Screening crystals of space group R-3m for a given minimum direct gap

The aim here is to find, among 11 crystals of space group R-3m, one with a minimum direct gap of 4.60 eV to within 0.10 eV. Each candidate is calculated in turn using PBEsol in VASP. Each candidate's formation energy has been calculated before, and the values are gathered here.

| candidate | formation energy (eV/atom) |
|---|---|
| Y6ScInN8 | -1.64 |
| Ba3Nb2O8 | -2.97 |
| LiSbSe2 | -0.65 |
| GaCuO2 | -1.41 |
| Sc3AlCd2O8 | -2.80 |
| RbLuTe2 | -1.30 |
| BaMgC2O6 | -2.25 |
| CsInCl4 | -1.30 |
| LiAg3H4F8 | -1.54 |
| GaIn3Cd2O8 | -1.57 |
| Na2Li2SO | -1.14 |

Earlier work on crystals of space group R-3m suggests a helpful rule for them: where the formation energy is higher, the minimum direct gap is mostly smaller. This guides the choice.

1. The search opens with CsInCl4, and its minimum direct gap is 2.21 eV.
2. With the result below the target, we try Sc3AlCd2O8, whose formation energy of -2.80 eV/atom is lower. Its result is 2.50 eV.
3. That is too low, so we turn to a crystal with a lower formation energy: Ba3Nb2O8, whose formation energy is -2.97 eV/atom. It gives 4.61 eV.

So this crystal is the one sought, found in three runs.